Goal for Mg2SiO4 (P-3m1): find the strain along [0001] under uniaxial stress at which its maximum zone-centre phonon frequency without LO shift reaches 969.4 cm⁻¹, within 2.0 cm⁻¹. We calculate this with PBEsol in the unnamed code. The available settings are limited to -1, 0, +1 and +2 %, and the answer must be sought among these.

Starting point 0 %, result 956.6 cm⁻¹. Too low so far. To see which direction helps, a second run at +2 %: 930.8 cm⁻¹. A straight line through the last two runs hits the target at about -1.0 %. The nearest available setting is -1 %, which gives 969.6 cm⁻¹. That is within the tolerance, so the search stops here after three runs.